**Search over biaxial strain in the (100) plane for a chosen density of Ge2TeS (Pm)**

This search looks for the biaxial strain in the (100) plane at which the density of Ge2TeS (Pm) equals 4.82 g/cm³ within 0.01 g/cm³. Each run is a PBE calculation in VASP. The available settings are -1.6, -0.8, 0, +0.8 and +1.6 %. I cannot run the calculation at any other value.

Starting at 0 %, I get 4.84 g/cm³. The value so far is too high. Since stretching a crystal usually lowers its density, I moved to +1.6 %, which gave 4.72 g/cm³. Since the target falls between the values at 0 % and +1.6 %, I try +0.8 % next and get 4.78 g/cm³. This search found no setting within the tolerance. The target, 4.82 g/cm³, lies between the results of the neighbours 0 % and +0.8 %. I keep 0 % as the closest, with 4.84 g/cm³, and a linear estimate between the two gives about +0.27 %.